For Zn2Be (Amm2), which biaxial strain in the (100) plane gives a strain normal to the plane of −0.55 %, within 0.08 %? I find out by running MACE-MPA-0 calculations in MACE. I can only run the calculations at -1, -0.5, +0.5 and +1 %, so the answer must be picked from these settings.

At −1 %, the first result is 0.84 %. The value so far is too high. Since a crystal that is stretched in a plane usually gets thinner across it, I know which side to search on, and I try −0.5 % next. It gives 0.41 %.

A straight line through the last two runs reaches the target at about +0.62 %. The nearest setting available is +0.5 %, and it gives −0.39 %. Still not far enough, although the direction is right. The run at +1 % gives −0.77 %. The search ends without a match. The target of −0.55 % lies between the results for +0.5 % and +1 %, which are neighbours, yet both miss the tolerance. I report +0.5 % as the closest, with −0.39 %. Interpolating linearly between the two gives about +0.71 %.